For Sc3InN4 (R-3m), the question is which share of Sc replaced by Al brings the mean nearest-neighbour distance to 2.1937 Å within 0.0090 Å. Calculations with MACE-MPA-0 in MACE were used to find out. In practice, runs were possible at the following settings and no others: 0, 33.3, 66.7, 83.3 and 100 %.

The first run, at 0 %, gives 2.2721 Å. The first run used the setting at one end of the available range, and the value it gave was too high. This meant that only the settings on one side of it were left to try, so the next run used 66.7 %, which gave 2.1431 Å. The last two runs, joined by a straight line, point to about 41 %. At 33.3 %, the closest setting to that, the value is 2.1909 Å. Since this is within the tolerance, the search stopped at this point, having taken three runs.